PBE+D3(BJ) calculations in VASP are used to find the strain along [010] under uniaxial stress at which LiGaCl4 (C2/m) has a volume per atom of 20.888 Å³, to within 0.030 Å³. Only the settings -3, -1.5, 0, +1.5 and +3 % are open for runs.

First run at +1.5 %: 21.228 Å³. The last result is too high, and stretching a crystal usually gives it more volume. The next run therefore uses 0 % and gives 21.062 Å³. A straight line through the last two runs reaches the target at about −1.6 %. Nearest available setting: −1.5 %, giving 20.890 Å³. This meets the target within the tolerance, and no further runs are needed.